At which strain along [0001] under uniaxial stress does Sb (R-3m) have a mean nearest-neighbour distance of 2.9507 Å, within 0.0004 Å? The calculations below, done with PBE in Quantum ESPRESSO, answer this. The setup allows runs at -2.4, -1.2, 0, +1.2 and +2.4 % and at no other settings.

I started at -2.4 %, which gives 2.9549 Å.
With the first run at the limit of the range giving a value that was too high, every remaining setting lies on one side of it. Next in line was 0 %, which gave 2.9508 Å.
That is close enough to 2.9507 Å, so no further runs are needed.